**Biaxial strain in the (100) plane and the density of Sr3HfTi2O9 (P4/mmm)**

For Sr3HfTi2O9 (P4/mmm), which biaxial strain in the (100) plane gives a density of 6.07 g/cm³ within 0.01 g/cm³? Calculations with PBEsol in VASP 6.6.1 decide. The admissible settings are -1, -0.5, 0, +0.5 and +1 %, and no others.

First run, at 0 %: 6.03 g/cm³. The value so far is too low. Since stretching a crystal usually lowers its density, the next setting is −0.5 %, on the side this indicates. It gives 6.07 g/cm³. The result lies within the tolerance around the target 6.07 g/cm³. The search stops after two runs.